Picking out one of the crystals of space group Cmmm by its mean nearest-neighbour distance

We are looking for a crystal among 12 crystals of space group Cmmm whose mean nearest-neighbour distance is 2.5305 Å to within 0.0300 Å. The mean nearest-neighbour distance is calculated for one candidate after another, using r2SCAN in GPAW.

The table below gives the known mean atomic mass of each candidate.

```
candidate   mean atomic mass (u)
LuTaO4                     69.99
TaAl3                      65.47
TaGa                      125.34
Al4CuPt                    61.09
Nb3WO8                     49.21
CsAsCl4                    58.27
ZrTi3N4                    36.36
Ta3WSe8                   113.20
ZrHfCo4Ge4                 79.60
Ta3W                      181.67
ZnPb3Te4                  149.67
Sc2AlInN4                  35.97
```

To choose among the candidates, we relied on a trend seen in earlier results for crystals of space group Cmmm: a higher mean atomic mass mostly goes with a larger mean nearest-neighbour distance.

We begin the search with ZnPb3Te4 and obtain a mean nearest-neighbour distance of 3.0727 Å.

Since we are above the target, we look for a lower mean atomic mass. For ZrHfCo4Ge4 it is 79.60 u, and the result is 2.4172 Å.

This is too low, so we next take a crystal with a higher mean atomic mass: Ta3WSe8, whose mean atomic mass is 113.20 u. It gives 2.5194 Å.

This crystal fulfils the target of 2.5305 Å. It is the one we were looking for, found after three runs.